The aim was to find, among 17 crystals that contain aluminium, a crystal whose formation energy is -3.200 eV/atom to within 0.070 eV/atom. Each candidate was calculated separately using SevenNet-0 in SevenNet 0.13.0.

Below, the candidates are listed with their mean atomic mass, known in advance.

| candidate | structure | mean atomic mass (u) |
|---|---|---|
| Al3GaSb2As2 | Pm | 68.0 |
| V4AlTe8 | F-43m | 96.3 |
| AlRh | CsCl type | 64.9 |
| Al3NiCu | P3m1 | 40.6 |
| AlB4P4N | R3m | 20.8 |
| AlBiO4 | P-42_1m | 50.0 |
| Sc3AlN4 | P4/mmm | 27.2 |
| Al3InP4 | P-43m | 40.0 |
| LiAlF4 | P-43m | 18.3 |
| Ti6AlSn | P-3m1 | 54.1 |
| Al3In5O12 | P1 | 42.4 |
| Al3Ga5Sb4AsN3 | P3m1 | 64.6 |
| ScAl2GaAs4 | P4/mmm | 58.5 |
| Al2In3As4P | Imm2 | 72.9 |
| MnAlGe | P4/nmm | 51.5 |
| Al4NiAgIr2 | Cmmm | 82.4 |
| Al3AsP2 | Imm2 | 36.3 |

Among crystals that contain aluminium, a higher mean atomic mass has generally gone together with a higher formation energy in earlier results. The selection here is guided accordingly.

Starting with Al3In5O12, the result is -2.053 eV/atom. Since the result is above the target, I chose a crystal with a lower mean atomic mass, namely LiAlF4 (18.3 u), which gave -3.223 eV/atom. This crystal is accordingly the one that was being looked for, and no further candidates need to be examined.